## Finding the biaxial strain in the (001) plane at which NbW2Mo (P2/m) reaches a target Fermi velocity

The question: at which biaxial strain in the (001) plane does the Fermi velocity of NbW2Mo (P2/m) reach 7.388 ×10⁵ m/s, within 0.009 ×10⁵ m/s? We answer it with PBE calculations in SIESTA 5.4.2. The setting is limited to a fixed set. It can take -1, 0, +1 and +2 %, and nothing in between.

The first run is at 0 %. It gives 7.504 ×10⁵ m/s. The value is too high. We do not yet know the direction, so we try +2 %. This gives 7.394 ×10⁵ m/s. The result lies within the tolerance, so the search is over.